**What strain along [0001] under uniaxial stress gives CdHgTeSe (R3m) the volume per atom we want?**

The aim is to find the strain along [0001] under uniaxial stress that gives CdHgTeSe (R3m) a volume per atom of 31.65 Å³, within 0.01 Å³. This is worked out with a series of calculations using PBEsol in VASP 6.6.1. Results can be obtained for -1, -0.5, 0, +0.5 and +1 % and nothing in between.

At 0 %, the first calculation comes out at 31.52 Å³. The value so far is too low. Since stretching a crystal usually gives it more volume, the next setting to try is +0.5 %, which gives 31.58 Å³. The last two runs, joined by a straight line, reach the target at roughly +1.08 %. So the next run is at +1 %, the nearest setting available, giving 31.64 Å³. With this result inside the tolerance, the search is complete after three runs.